**Locating a crystal with a given volume per atom among crystals of three elements**

Among 10 crystals of three elements, which one has a volume per atom of 31.3 Å³, to within 0.6 Å³? Each candidate is calculated in turn with revPBE+D3(BJ), using CP2K.

The following table gives the known mean atomic mass for each candidate.

| candidate | structure | mean atomic mass (u) |
|---|---|---|
| Cd2TeSe | P-4m2 | 107.85 |
| AlInSe3 | P6_3/mmc | 75.74 |
| NaBiSe2 | R-3m | 97.48 |
| RbPbBr3 | cubic perovskite | 106.48 |
| Si2PbN4 | Cc | 45.63 |
| Ga2SbP | Cm | 73.05 |
| BiSbTe3 | R3m | 142.71 |
| ZnGeP2 | I-42d | 49.99 |
| AuBiCl4 | Cmmm | 91.29 |
| MgCdTe2 | I-42d | 97.98 |

In earlier results for crystals of three elements, crystals with a higher mean atomic mass have usually had a larger volume per atom. The search makes use of this trend.

We start with Si2PbN4. Its volume per atom is calculated to be 11.7 Å³.

To bring the value up, we pick a crystal with a higher mean atomic mass: Cd2TeSe, at 107.85 u. This gives 31.2 Å³.

As this falls within the tolerance, the search ends with this crystal, after two runs in total.